Candidates from a set of 9 crystals of space group R3 are calculated one at a time with r2SCAN in GPAW, until one shows a band gap of 3.246 eV within 0.200 eV. The table below lists the mean atomic mass of each candidate, which is known beforehand.

```
candidate   mean atomic mass (u)
LuAl3O6                    35.19
LaY2AlO6                   43.97
Ag6AsPS6                   67.53
Ge7C5                      47.37
Si4GeSn3                   67.64
Ge7Te6Se                   96.64
BaSrScNbO6                 45.88
Al3Ga3WO12                 35.05
ZnSn2PbO6                  60.60
```

Among crystals of space group R3, a higher mean atomic mass mostly goes with a smaller band gap in earlier results. We use this trend to choose the next candidate.

The search begins with LaY2AlO6, which yields 4.654 eV. Being above the target, this points to a crystal with a higher mean atomic mass, and ZnSn2PbO6, at 60.60 u, yields 1.351 eV. The straight line through the last two results meets the target at a mean atomic mass of about 51.06 u, so Ge7C5, with 47.37 u, comes next. It gives 0.688 eV. The calculation for Ge7C5 runs against the rule of thumb and moves away from the target, so factors besides mean atomic mass play a role. We continue. Being below the target, this points to a crystal with a lower mean atomic mass, and BaSrScNbO6, at 45.88 u, yields 3.380 eV. The result identifies this crystal as the one sought.